**Looking for the right mean nearest-neighbour distance among crystals that contain nickel**

Using PBEsol in VASP 6.6.1, we look for a crystal with a mean nearest-neighbour distance of 2.3036 Å, within 0.0100 Å, among 15 crystals that contain nickel. The candidates are calculated one by one. For every candidate, the mean atomic mass is known in advance. Here are the values:

| candidate | structure | mean atomic mass (u) |
|---|---|---|
| Ni3Ag3Sn2 | P-6m2 | 92.1 |
| Mn3NiAs | P4/mmm | 59.7 |
| Al4NiMo | I4/mmm | 43.8 |
| Fe2Ni3Pd2Pt | Pmm2 | 87.0 |
| Ni2Au | I4/mmm | 104.8 |
| AlNiAgPt | F-43m | 97.2 |
| CoNi2Si6 | Immm | 38.3 |
| Al4CoNi2Rh | P4/mmm | 48.4 |
| FeNi2Au | R-3m | 92.6 |
| Al8CoNi4Rh | P2/m | 43.7 |
| NiAuPd2Ge2 | P-6m2 | 102.3 |
| Co3Ni3Cu2 | Pmm2 | 60.0 |
| LiGaNiCl6 | P-31c | 38.7 |
| Al4CoNiIr2 | I4mm | 76.2 |
| MnFeNi6 | Fm-3m | 57.9 |

Among crystals that contain nickel, earlier results show the mean nearest-neighbour distance mostly rising with the mean atomic mass: a higher mean atomic mass usually means a larger mean nearest-neighbour distance. This guides the search.

1. First we calculate Co3Ni3Cu2 and obtain 2.4346 Å.
2. The result is above the target. We therefore pick a crystal with a lower mean atomic mass, CoNi2Si6 (38.3 u), and get 2.3026 Å.

This lies within the tolerance of the target, so we have found our crystal.